This search looks for the share of Si replaced by Ti at which the formation energy of SiO2 (P6_3/mmc) equals -2.953 eV/atom within 0.009 eV/atom. Each run is a PBEsol calculation in Quantum ESPRESSO 7.5. In this workflow I am limited to the settings 0, 25, 50, 75 and 100 %.

At 75 %, the first calculation yields -2.988 eV/atom.

The value is below the target. With a single run I cannot tell which direction raises it, so I try 25 % next and get -2.888 eV/atom.

From the last two runs, a linear estimate gives roughly 57 %. I use 50 %, as close as the settings allow, and get -2.955 eV/atom.

With that, the target is met and no further runs are needed.